Question: which biaxial strain in the (001) plane gives SiGeO4 (P2_1) a band gap of 3.989 eV, within 0.004 eV? It is answered by runs with PBE in VASP 6.6.1. The setting must be one of -1.5, -0.75, 0, +0.75 and +1.5 %, as no other runs are possible.

Starting at 0 %, the result is 4.006 eV.

The result lies above the target. To find the direction, a second run is made at +1.5 %: 3.948 eV.

Next comes +0.75 %, the available setting nearest to +0.44 %, where a straight line through the last two runs reaches the target. It gives 3.987 eV.

Since this lies within the tolerance of the target value, no further runs are needed.